Which biaxial strain in the (001) plane gives CuAu (P4/mmm) the wanted product of resistivity and mean free path

The target is a product of resistivity and mean free path of 7.92 ×10⁻¹⁶ Ω m² for CuAu (P4/mmm), with a tolerance of 0.01 ×10⁻¹⁶ Ω m². The setting varied is biaxial strain in the (001) plane. Each run is a PBEsol calculation in the unnamed plane-wave code. No setting other than 0, +0.5, +1 and +1.5 % is open for a run.

At 0 %, the first result is 8.03 ×10⁻¹⁶ Ω m².

The first run sat at the edge of the available settings. It came out too high. Settings on only one side are left to try. The run with +0.5 % gives 7.92 ×10⁻¹⁶ Ω m².

That is within the allowed distance from 7.92 ×10⁻¹⁶ Ω m². The search is complete.